The pressure at which the density of states near the Fermi level of V2Ni (antifluorite) reaches 1.856 states/eV per atom, within 0.009 states/eV per atom, is sought by calculations with WC in Elk. Structures relaxed previously with PBE were used for these calculations. Calculations are available for 0, 3, 6 and 12 GPa only.

The first calculation, at 0 GPa, results in 1.925 states/eV per atom. Since the value at the extreme setting was already too high, the search is limited to the settings on one side. 3 GPa is tried next and gives 1.874 states/eV per atom.

The direction was correct, though the target was not yet reached. At 6 GPa, further along, 1.828 states/eV per atom is obtained. Neither 3 GPa nor 6 GPa, adjacent among the available settings, gives a result within the tolerance, although the target of 1.856 states/eV per atom lies between them. The closest result, 1.874 states/eV per atom, is obtained for 3 GPa. The target would be reached at about 4.2 GPa on a linear estimate.